The task is to find the biaxial strain in the (10-10) plane at which the volume per atom of AlIn3O6 (R3) reaches 11.84 Å³, within 0.02 Å³. Calculations with PBE in VASP answer it. Only -3, -2, -1 and 0 % can be used. Other settings are not available for runs.

The opening run uses −2 %. It yields 11.69 Å³.

So far the result is too low. Since stretching a crystal usually gives it more volume, the search moves to −1 %. That run gives 11.83 Å³.

That is close enough to 11.84 Å³. No further runs are needed.